Calculations with PBEsol in the unnamed code are used to find, among 14 crystals of space group I4/mmm, a crystal with a mean nearest-neighbour distance of 2.963 Å, within 0.020 Å. The candidates are treated one at a time. The following table lists the known mean atomic mass of each candidate.

```
candidate,mean atomic mass (u)
FeSiGe,52
Ag3Sn4,114
SrZn2Ge2,73
Rh8Mo,102
Cu2Sn,82
LaPd2Ge2,99
Tl2Pb3O5F2,96
Au3Pt,196
HgPb2Cl6,92
LiCu2P2,39
BaRh2As2,99
In4Au,131
AlNi7,55
BaMn2P2,62
```

Among crystals of space group I4/mmm, a higher mean atomic mass has generally been found to accompany a larger mean nearest-neighbour distance in earlier results. The selection of candidates is guided accordingly. As the first candidate, SrZn2Ge2 is calculated, yielding a mean nearest-neighbour distance of 2.700 Å. The result is below the target, which points to a crystal with a higher mean atomic mass. For Ag3Sn4, with a mean atomic mass of 114 u, the value obtained is 2.969 Å. This crystal is therefore the one that was sought, and the search ends after two runs.